The task is to pick from 12 crystals of four elements one whose minimum direct gap is 0.385 eV, to within 0.090 eV. I run PBEsol+D3 calculations in SIESTA for one candidate after another. Before these calculations, I relaxed the crystal structures with r2SCAN. The mean atomic mass of each candidate is already known and listed below.

| candidate | structure | mean atomic mass (u) |
|---|---|---|
| GaInCdO4 | R3m | 52 |
| Mg3ZnCd2Te6 | Cm | 94 |
| GaSiCN | P3m1 | 31 |
| SiGeSn2O8 | Pmmm | 39 |
| RbSn2As3O12 | R-3 | 41 |
| Al2Ga3InN6 | R3 | 38 |
| SiGe2SnO8 | C2/m | 35 |
| AlGa4P4N | R3m | 44 |
| AlGa2In3P6 | Pm | 58 |
| Cd6TeSe3S2 | Pm | 92 |
| AlGaAg2S4 | I-4 | 55 |
| Ga2In2GeO8 | C2/m | 44 |

In earlier results for crystals of four elements, the minimum direct gap is mostly smaller when the mean atomic mass is higher. This tells me which candidate to try.

The first candidate is SiGeSn2O8. Its minimum direct gap is 0.916 eV. To bring the value down I need a higher mean atomic mass, so I calculate GaInCdO4 (52 u) and find 0.612 eV. A straight line through the last two results puts the target at a mean atomic mass of about 62 u. Of the crystals left, AlGa2In3P6 comes nearest (58 u), and it gives 1.151 eV. With AlGa2In3P6 I went further from the target, contrary to the rule of thumb. The mean atomic mass alone does not decide the matter, and I go on. To bring the value down I need a higher mean atomic mass, so I calculate Cd6TeSe3S2 (92 u) and find 0.385 eV. With this I have found the crystal for the target of 0.385 eV after four runs.